Runs at different values of the biaxial strain in the (0001) plane were performed with PBE in VASP 6.6.1 in order to bring the volume per atom of CdSe (wurtzite) to 30.69 Å³, within 0.08 Å³. The settings accessible to the calculations are restricted to -2.4, -1.2, 0, +1.2 and +2.4 %.

The search is started at 0 %, which yields 29.84 Å³. The last value was found to be too low. This points to the side of +2.4 %, because stretching a crystal usually gives it more volume, and a value of 30.67 Å³ was obtained with that setting. This result meets the target within the tolerance. The search was accordingly concluded, two runs having been made in all.